# A survey of crystals of space group P4/mmm for a chosen density

We search among 12 crystals of space group P4/mmm for one whose density equals 7.076 g/cm³ to within 0.200 g/cm³. Each candidate is calculated in turn, using LDA in VASP. The following table gives the known mean atomic mass of each candidate.

\begin{tabular}{lr}
\hline
candidate & mean atomic mass (u) \\
\hline
NaLaTi2O6 & 35 \\
Mg4Bi2Se & 85 \\
TiTaN2 & 64 \\
Ba2TiRuO6 & 52 \\
Sr2TiRuO6 & 42 \\
NiIrSi4 & 61 \\
Al5GaN6 & 24 \\
La2AlRuO6 & 50 \\
Ca2TiRuO6 & 33 \\
Ba2HfNbO6 & 64 \\
Cu3Pt & 96 \\
MgCdTeSe & 86 \\
\hline
\end{tabular}

The choice of candidates is guided by what earlier results show for crystals of space group P4/mmm, namely that those with a higher mean atomic mass mostly have a higher density.

Taking Ba2HfNbO6 first, we obtain 7.797 g/cm³.

Because the last value is too high, the next candidate should have a lower mean atomic mass. Ba2TiRuO6, at 52 u, is chosen and yields 7.031 g/cm³.

This is within the tolerance around the target of 7.076 g/cm³, so the crystal sought has been found.